We want the distance to the site's neighbours of CuAuSn2 (P-3m1) to come to 2.8783 Å, give or take 0.0010 Å, by changing the share of Au replaced by Hg. Each run is a calculation with PET-MAD-S 1.6 in UPET. Only the following settings are available for runs: 0, 11.11, 16.67 and 25 %.

A first calculation at 0 % yields 2.7946 Å. An initial calculation at the limit of the range gave a value below the target. Only settings in one direction are therefore left, and 11.11 % follows with 2.8722 Å. We moved in the right direction, but not far enough. The next run, at 16.67 %, gives 2.8781 Å. We have reached the target of 2.8783 Å within the tolerance, which ends the search.